Calculations with HSE06@PBE in GPAW are used to search 13 crystals of four elements for one with a band gap of 2.7 eV, within 0.2 eV. Only one candidate is calculated at a time. The crystal structures had been relaxed with PBEsol before these calculations were made. The search is guided by the mean atomic mass, which is known for each candidate and given in the table below.

```
candidate	mean atomic mass (u)
NaLiP2Se4 (Cm)	50.97
Al9GaIn2N12 (P31m)	29.60
SrTaNO2 (Pmm2)	62.91
Zr3PbO4F6 (Fm-3m)	47.06
Zn2Cd2Se3S (Fmm2)	78.07
In2CdGeO6 (R3)	51.07
NbInSi2O8 (I-4m2)	32.66
TaNbGeO6 (P4_2nm)	49.16
Bi2Sb2Te3S3 (Cm)	114.05
ZrSiGe2O6 (Pmm2)	36.06
Hf2SiPbO8 (I-4m2)	60.02
Ca3AsPO8 (R3m)	27.24
TaNbH2O6 (R3)	37.19
```

For crystals of four elements, earlier results indicate that the band gap is mostly smaller where the mean atomic mass is higher. This trend is used in choosing the next candidate.

A first calculation is made for Bi2Sb2Te3S3, giving 1.0 eV.

As the result is too low, SrTaNO2 is taken next, its mean atomic mass of 62.91 u being lower. The calculation gives 2.1 eV.

The linear estimate from the last two results is a mean atomic mass of about 35.02 u. Since ZrSiGe2O6, at 36.06 u, is the closest candidate remaining, it is calculated next, giving 2.7 eV.

The crystal sought has thus been found, after three runs.